This section determines the pressure that brings the change in volume per atom of GaBPN (P3m1) to -3.20 %, to within 0.10 %, using rev-vdW-DF2 as implemented in VASP 6.6.1. Calculations are available only at the settings 0.5, 1, 1.5 and 2 GPa.

A first calculation at 0.5 GPa gives a value of -1.24 %.

First run: extreme setting, value too high. Only the settings on one side remain, so 1 GPa comes next. Result: -2.29 %.

A straight line through the last two runs reaches the target at about 1.43 GPa. The nearest available setting is 1.5 GPa, which gives -3.26 %.

Since this value is within the tolerance of the target value, no further runs are needed.

The following table summarizes every run in the order in which it was performed.

| pressure (GPa) | change in volume (%) |
|---|---|
| 0.5 | -1.24 |
| 1 | -2.29 |
| 1.5 | -3.26 |